For SnSiO4 (Pc), the biaxial strain in the (001) plane that brings the band gap to 2.623 eV within 0.020 eV was sought through calculations with PBEsol in Quantum ESPRESSO. The structures used had been relaxed beforehand with r2SCAN. Results can be obtained at -2, -1, 0, +1 and +2 %, and at no other settings.

A first run was made at 0 % and gave 2.663 eV. The result exceeds the target. Since one run cannot indicate the direction, a further run was made at +2 %, which yielded 2.489 eV. As the target is bracketed by 0 % and +2 %, the next calculation was carried out at +1 %, which gave 2.586 eV. No setting was found to meet the target. Results for 0 % and +1 %, which are adjacent among the available settings, enclose 2.623 eV, yet both lie outside the tolerance. Linear interpolation places the target near +0.5 %. The closest result, 2.586 eV, was obtained for +1 %.